PBEsol calculations in the unnamed plane-wave code, done one candidate at a time, are used to find which of 10 crystals of space group I-4m2 that contain sulfur has a Debye temperature within 9 K of 263 K. The following table collects the mean nearest-neighbour distance of the candidates, as obtained in earlier calculations.

\begin{tabular}{lr}
\hline
candidate & mean nearest-neighbour distance (Å) \\
\hline
Zn5Se2S3 & 2.359 \\
Hg5Se2S3 & 2.580 \\
LiIn2BiS2 & 2.536 \\
ZrHfSi2S8 & 2.206 \\
Al2CuAsS2 & 2.314 \\
Cd5Se2S3 & 2.558 \\
ZnHg4S5 & 2.482 \\
ZrHfS4 & 2.510 \\
Zn3Be2SeS4 & 2.232 \\
In2CuAsS2 & 2.428 \\
\hline
\end{tabular}

The choice is guided by earlier results for crystals of space group I-4m2 that contain sulfur, in which a larger mean nearest-neighbour distance mostly goes with a lower Debye temperature.

First, LiIn2BiS2 is calculated, with a result of 175 K. The value is too low. In2CuAsS2, whose mean nearest-neighbour distance is smaller at 2.428 Å, comes next and gives 258 K. In2CuAsS2 meets the target with 258 K, after two runs.